Our candidates are 10 crystals of space group Fm-3m that contain osmium. The goal is a maximum atomic spin moment of 1.38 μB, within 0.09 μB. Each calculation uses PBE in VASP and covers one crystal.

Earlier calculations give the volume per atom of each candidate. Here they are.

| candidate | volume per atom (Å³) |
|---|---|
| NaCa2OsO6 | 13.0 |
| Sc11Mn3Os | 20.5 |
| Ba2NaOsO6 | 14.6 |
| Ba2LiOsO6 | 13.8 |
| Mn6Ga16Os7 | 15.2 |
| Ba2ZnOsO6 | 13.7 |
| KCa2OsO6 | 15.3 |
| Zr6Ga16FeOs6 | 16.5 |
| Y11Fe3Os | 25.3 |
| Ba2CaOsO6 | 15.0 |

Earlier results give us a rule of thumb for crystals of space group Fm-3m that contain osmium. When the volume per atom is larger, the maximum atomic spin moment is mostly larger too. This guides which candidate we try.

We begin with Ba2ZnOsO6 and get 1.28 μB. That is too low. So next we pick a crystal with a larger volume per atom: Ba2LiOsO6, at 13.8 Å³. It gives 0.34 μB. The rule of thumb fails for Ba2LiOsO6. Its result is further from the target. Other things matter besides the volume per atom. We go on. We are below the target. So we look for a larger volume per atom. KCa2OsO6, at 15.3 Å³, gives 0.36 μB. This is too low, so we go to a crystal with a larger volume per atom. That is Sc11Mn3Os, with 20.5 Å³. Its result is 2.66 μB. The linear estimate from the last two results is a volume per atom of about 17.6 Å³. Zr6Ga16FeOs6, at 16.5 Å³, is the nearest one left. Its result is 1.39 μB. So the search ends here, after five runs. This is the crystal we wanted.